At which share of N replaced by C does the volume per atom of TaNbN2 (P-6m2) reach 10.669 Å³, within 0.030 Å³? To answer this I ran calculations with PBEsol in the unnamed code. Only the settings 0, 25, 50, 75 and 100 % can be run, and no values in between.

The first run, at 0 %, gave 10.439 Å³. 25 % was tried next, because the first run, made at the end of the range of settings, gave a value that was too low and left candidates on one side only. It gave 10.553 Å³. On a straight line through the two latest runs, the target falls at about 50 %. The run at 50 %, the closest available, gave 10.673 Å³. As this is within the tolerance, no further runs were needed. The search took three runs in total.

The following table summarises each run in turn, from first to last.

\begin{tabular}{lr}
\hline
share replaced (\%) & volume per atom (Å³) \\
\hline
0 & 10.439 \\
25 & 10.553 \\
50 & 10.673 \\
\hline
\end{tabular}